Screening of crystals that contain vanadium for a given density of states near the Fermi level

Among 10 crystals that contain vanadium, one with a density of states near the Fermi level of 0.744 states/eV per atom (tolerance 0.050 states/eV per atom) is sought. Candidates are calculated one by one using BLYP in SIESTA 5.4.2.

For each candidate, the mean nearest-neighbour distance from earlier calculations is as follows.

| candidate | structure | mean nearest-neighbour distance (Å) |
|---|---|---|
| V3Ga | Pm-3n | 2.494 |
| VB2 | P6/mmm | 1.945 |
| V3Si | Pm-3n | 2.457 |
| NbVO4 | Cmmm | 2.022 |
| VO2 | P4_2/mnm | 1.941 |
| HfVO4 | Cmmm | 1.992 |
| V3CrO6 | R3 | 1.998 |
| VIr | P4/mmm | 2.705 |
| TiVO4 | Cmmm | 1.954 |
| VAu2CS | P-6m2 | 2.405 |

Among crystals that contain vanadium, a larger mean nearest-neighbour distance has mostly gone with a higher density of states near the Fermi level in earlier results, and the search uses this to choose the next candidate.

The search begins with VB2, for which the result is 0.458 states/eV per atom. The value falls short of the target. Next is NbVO4, which has a larger mean nearest-neighbour distance (2.022 Å). Result: 0.609 states/eV per atom. This is too low, so a crystal with a larger mean nearest-neighbour distance is next: VAu2CS, with 2.405 Å. It gives 0.823 states/eV per atom. Result of three runs: the target of 0.744 states/eV per atom was not reached. According to the data collected and the rule used to choose candidates, the wanted crystal should have its mean nearest-neighbour distance between 2.022 Å and 2.405 Å. No untried candidate lies in that interval. The nearest value was 0.823 states/eV per atom, for VAu2CS.